This search goes through 8 crystals of two elements to find one with a mean nearest-neighbour distance of 2.505 Å, within 0.030 Å. The mean nearest-neighbour distance is calculated with PET-OMat-S in UPET, one candidate at a time. The mean atomic mass of each candidate is already known, as listed in the table below.

```
candidate  structure  mean atomic mass (u)
Ge3Sn             Cm                 84.15
Zr2Ir         I4/mcm                124.89
Al6Ni         I4/mmm                 31.51
Ni4B3           C2/c                 38.17
CrSi           P2_13                 40.04
HgPd          P4/mmm                153.50
Si3C          Pmn2_1                 24.07
TiSi            Cmmm                 37.98
```

Earlier results for crystals of two elements show that those with a higher mean atomic mass mostly have a larger mean nearest-neighbour distance. We can use this to guide the choice.

To start, we calculate HgPd and obtain 2.894 Å. The value lies above the target. A crystal with a lower mean atomic mass is therefore next: Zr2Ir, whose mean atomic mass is 124.89 u. It gives 2.817 Å. Because the result is too high, we choose Ge3Sn, whose mean atomic mass of 84.15 u is lower. Its result is 2.541 Å. That is too high, so next is a crystal with a lower mean atomic mass: CrSi, at 40.04 u. It gives 2.316 Å. So far the search has not found a match. From the results and the rule that guided the search, the crystal we want should have a mean atomic mass between 40.04 u and 84.15 u, yet none of the remaining candidates falls in that range. The closest result came from Ge3Sn, with 2.541 Å.